Searching crystals that contain titanium for a target shear modulus

This search goes through 12 crystals that contain titanium one at a time, calculating the shear modulus with PET-OMAD-S in UPET 0.3.1, until one reaches 67.10 GPa within 5.00 GPa. The volume per atom of each candidate is already known from earlier calculations:

| candidate | volume per atom (Å³) |
|---|---|
| Ti2CuAu (P4mm) | 15.106 |
| Hf3TiNb2N6 (C2/m) | 10.771 |
| TiAl3WSn (Fdd2) | 19.270 |
| Ti2WCN2 (Imm2) | 9.685 |
| ZrTiTaSi6 (P2) | 14.771 |
| Ti3CN2 (P-3m1) | 9.468 |
| Ti3Mo4 (C2/m) | 15.428 |
| HfTiN (Pmn2_1) | 13.497 |
| Ti5V2C2N5 (R3m) | 9.177 |
| ZrHfTi2N2 (Amm2) | 13.682 |
| Ti2Mo2CN3 (R3m) | 9.696 |
| TiTaRu2 (Heusler) | 14.841 |

For crystals that contain titanium, earlier results show that a larger volume per atom mostly goes with a lower shear modulus. The choice of candidate follows this.

For Ti2WCN2, the first candidate, the shear modulus is 161.99 GPa.

Too high. A larger volume per atom should help, so Ti3Mo4 (15.428 Å³) comes next, giving 50.11 GPa.

From the last two runs, a linear estimate points to a volume per atom of about 14.556 Å³. ZrTiTaSi6, with 14.771 Å³, is closest among the rest and yields 98.64 GPa.

A linear estimate from the last two points suggests a volume per atom near 15.198 Å³. The closest remaining candidate is Ti2CuAu, at 15.106 Å³, giving 66.68 GPa.

This crystal matches the target of 67.10 GPa, and the search stops.